# Finding the strain along [001] under uniaxial stress that gives GeSnO4 (I-4m2) the wanted band gap

For GeSnO4 (I-4m2), we search for the strain along [001] under uniaxial stress that gives a band gap of 0.698 eV, with a tolerance of 0.010 eV. The calculations use PBE+D3(BJ) in CP2K. Runs can only be done at the following settings: -1.2, 0, +1.2 and +2.4 %.

We start at -1.2 % and get 0.849 eV. The first run, at the outermost setting, gave a value that is too high. With that, the search can only move in one direction. Next comes 0 %, with a result of 0.779 eV.

A linear estimate from the last two runs points to about +1.4 %. We take +1.2 %, the closest available setting, and get 0.701 eV. That falls within the tolerance, so the search is finished.